Runs with r2SCAN in VASP are used to find the pressure at which SnPb3S4 (Cmmm) reaches a mean nearest-neighbour distance of 2.95 Å. A deviation of up to 0.01 Å is accepted. Calculations are available only at 0, 1.5, 3, 4.5 and 6 GPa.

A first calculation at 1.5 GPa yields 2.93 Å.
A result that is too low calls for a change of setting. The change is chosen because pressure usually brings the atoms closer together. 0 GPa is taken next. It yields 2.95 Å.
The result matches the target of 2.95 Å within the tolerance. No further run is needed.